### Screening films that contain arsenic for a wanted ionisation energy

Which of 12 films that contain arsenic has an ionisation energy of 4.939 eV, within 0.050 eV? The ionisation energy is calculated with LAK in VASP 6.6.1, one candidate at a time. Before these calculations, the structures were relaxed using r2SCAN. Earlier calculations give the band gap of each candidate:

| candidate | crystal structure | film | band gap (eV) |
|---|---|---|---|
| Al2InBi2As(010) | Cm | 8.9 Å | 1.027 |
| BAs(110) | zinc blende | 6.8 Å | 0.914 |
| Al5SbAs2P2(010) | Imm2 | 8.1 Å | 1.112 |
| Al2GaAs2P(11-20) | P3m1 | 7.9 Å | 1.738 |
| AlAs(10-10) | wurtzite | 6.9 Å | 2.139 |
| BeSiAs2(110) | I-42d | 15.1 Å | 0.819 |
| MgBe2As2(11-20) | P-3m1 | 11.3 Å | 1.171 |
| AlGa2Sb2As(100) | Imm2 | 8.6 Å | 0.889 |
| InAs(110) | zinc blende | 17.2 Å | 0.987 |
| Al2AsP(11-20) | R3m | 7.9 Å | 1.903 |
| Al5As3P2(11-20) | R3m | 7.9 Å | 1.845 |
| GaAs(110) | zinc blende | 8.0 Å | 1.464 |

For films that contain arsenic, earlier results link a larger band gap mostly to a higher ionisation energy. The next candidate is picked accordingly.

Al2InBi2As(010) comes first and yields 4.596 eV. Too low. Next is GaAs(110), whose band gap is larger (1.464 eV). Result: 5.270 eV. By a straight line through the last two results, the target lies at a band gap of about 1.249 eV, so MgBe2As2(11-20) (1.171 eV) is next: 4.708 eV. The search closes without a find. Between 1.171 eV and 1.464 eV, where the results and the guiding rule put the band gap of the wanted crystal, there is no untried candidate. Of all results, the one for MgBe2As2(11-20) came closest, at 4.708 eV.